Finding the biaxial strain in the (0001) plane at which Cr2WMoN4 (P3m1) reaches a target density

For Cr2WMoN4 (P3m1), where does the density hit 9.582 g/cm³, to within 0.020 g/cm³, as we vary the biaxial strain in the (0001) plane? We find out with PBE in VASP 6.6.1. Keep in mind, though, that runs are possible at 0, +0.8, +1.6 and +2.4 % and nowhere in between.

We start at 0 %, which gives 9.938 g/cm³. What we have so far is too high. Physics helps here: stretching a crystal usually lowers its density. Following that, the next setting is +1.6 %, and it gives 9.704 g/cm³. Drawing a straight line through the last two points puts the target near +2.43 %, so we go to +2.4 %, the closest available setting, and get 9.591 g/cm³. That is within the tolerance of the target, so the search stops here.

To keep track of everything, the table below collects every run described above, in the order it was made.

```
strain (%)  density (g/cm³)
0                     9.938
1.6                   9.704
2.4                   9.591
```